This search looks among 12 crystals of three elements for a minimum direct gap of 2.179 eV within 0.100 eV. Candidates are taken one by one, and each is calculated with r2SCAN+rVV10 in the unnamed code.

Earlier calculations provide the volume per atom of all candidates, listed here.

| candidate | structure | volume per atom (Å³) |
|---|---|---|
| Ga2SeS | P-3m1 | 23.06 |
| ZnHgI4 | P-4m2 | 37.91 |
| PtSnS4 | P2/m | 20.92 |
| ZnSnO2 | P4mm | 16.67 |
| MgZnO2 | P-4m2 | 11.71 |
| ZnPbTe2 | P3m1 | 35.82 |
| Sb4Se3S3 | P2/m | 26.23 |
| In2CdF4 | I4/mmm | 18.27 |
| Ge7SnSe8 | Cm | 24.19 |
| H8C16O3 | P2_12_12_1 | 9.72 |
| W3MoSe8 | P-6m2 | 20.66 |
| CdPbS2 | I4/mcm | 22.31 |

For crystals of three elements, earlier results suggest that the minimum direct gap is mostly smaller where the volume per atom is larger. We use this as a guide. The search begins with ZnHgI4, for which the minimum direct gap is 1.980 eV. The result is too low. Going to a smaller volume per atom leads us to ZnPbTe2 (volume per atom 35.82 Å³), with a result of 1.428 eV. ZnPbTe2 does not follow the rule of thumb, since its result lies further from the target. So the volume per atom is not all that counts, and the search continues. Since the result is below the target, the next candidate should have a smaller volume per atom. We choose Sb4Se3S3 (26.23 Å³), which gives 0.304 eV. This goes against the rule: Sb4Se3S3 is further from the target, not closer. The volume per atom evidently does not decide everything, and the search goes on. Because the last result is too low, the next choice is H8C16O3, a crystal with a smaller volume per atom (9.72 Å³). It gives 3.054 eV. From a straight line through the two most recent results, the target corresponds to a volume per atom of about 14.97 Å³. The closest remaining crystal is ZnSnO2 (16.67 Å³), with a result of 2.179 eV. The result is within the tolerance, so this is the crystal we were looking for.